# Screening crystals that contain magnesium for a given basal-plane lattice thermal conductivity at 300 K

This section searches 9 crystals that contain magnesium for a basal-plane lattice thermal conductivity at 300 K of 5.61 W/(m K) within 0.40 W/(m K), calculating one candidate after another with r2SCAN in VASP. The following table gives the known mean atomic mass of all candidates.

```
candidate         mean atomic mass (u)
MgGa2Se4 (I-42m)                  68.5
MgCd2O3 (P-3m1)                   49.5
CaMg2AsP (P3m1)                   38.9
SrMg2AsP (P3m1)                   48.4
MgHgS2 (I-42d)                    72.3
MgZn2S3 (R3m)                     41.9
MgCd3O4 (P-4m2)                   53.2
MgCd2Te3 (P3m1)                  105.3
BaMg2AsP (P3m1)                   58.4
```

For crystals that contain magnesium, earlier results indicate that the basal-plane lattice thermal conductivity at 300 K is mostly lower where the mean atomic mass is higher. The search uses this as a guide.

MgCd2O3 is calculated first. Its basal-plane lattice thermal conductivity at 300 K is 6.52 W/(m K). Since the value lies above the target, BaMg2AsP is chosen for its higher mean atomic mass of 58.4 u. It yields 6.00 W/(m K). With this result the crystal matches the target of 5.61 W/(m K) within the tolerance, and the search stops.